The aim is to find, among 14 crystals of the CsCl type, one with a volume per atom of 27.39 Å³, within 0.80 Å³. Candidates are calculated one after another with PBEsol+D4 in the unnamed plane-wave code. For each candidate, the mean atomic mass is already available:

| candidate | mean atomic mass (u) |
|---|---|
| SiF | 24 |
| CsI | 130 |
| TlCl | 120 |
| LaSe | 109 |
| HfPd | 142 |
| TiPd | 77 |
| AlRu | 64 |
| PbTe | 167 |
| TiAl | 37 |
| YCu | 76 |
| CaIn | 77 |
| AlNi | 43 |
| TlBr | 142 |
| TiCo | 53 |

Among crystals of the CsCl type, a higher mean atomic mass mostly goes with a larger volume per atom, according to earlier results. The search uses this as a guide. The first calculation, for TiAl, gives 15.51 Å³. The result is below the target. A crystal with a higher mean atomic mass is next, LaSe at 109 u, and it gives 23.80 Å³. Since the value is too low, CsI is chosen next for its higher mean atomic mass, 130 u. It gives 44.20 Å³. A linear estimate through the last two points gives a mean atomic mass of about 113 u. The nearest candidate still untried is TlCl, at 120 u, and it gives 27.81 Å³. That settles it: this is the crystal that was looked for.